This entry records a search for the biaxial strain in the (001) plane at which BaAl4 (I4/mmm) attains a mean nearest-neighbour distance of 2.890 Å to within 0.001 Å, using PET-MAD-S 1.6 in UPET. Calculations for this entry are available only at 0, +1.5, +3 and +4.5 %.

The opening run is made at +1.5 % and comes out at 2.878 Å. So far the result is too low. It is known that stretching a crystal usually moves its atoms apart, so +4.5 % is the natural next step, and it gives 2.897 Å. By a linear estimate from the last two runs, the target should lie near +3.4 %. Using the closest available setting, +3 %, gives 2.891 Å. This meets the target of 2.890 Å within the tolerance, and the search is complete.

The following table gathers all of these runs in the order in which they were carried out.

```
strain (%)	mean nearest-neighbour distance (Å)
1.5	2.878
4.5	2.897
3	2.891
```